### The biaxial strain in the (110) plane required for a chosen mean nearest-neighbour distance in Hg2IBr (I4mm)

Our task is to locate the biaxial strain in the (110) plane that brings the mean nearest-neighbour distance of Hg2IBr (I4mm) to 2.6624 Å, within 0.0010 Å, by means of PBEsol calculations in VASP 6.6.1. Calculations are available only at the following settings: 0, +1, +2 and +3 %.

The first run, at 0 %, gives 2.6368 Å. Because stretching a crystal usually moves its atoms apart, a result that is too low tells us on which side of the current setting to look. The next run uses +1 % and yields 2.6462 Å. Drawing a straight line through the two most recent points, we expect the target at roughly +2.7 %. The closest setting we can use is +3 %. It gives 2.6618 Å. This value is close enough to 2.6624 Å, and the search is complete after three runs.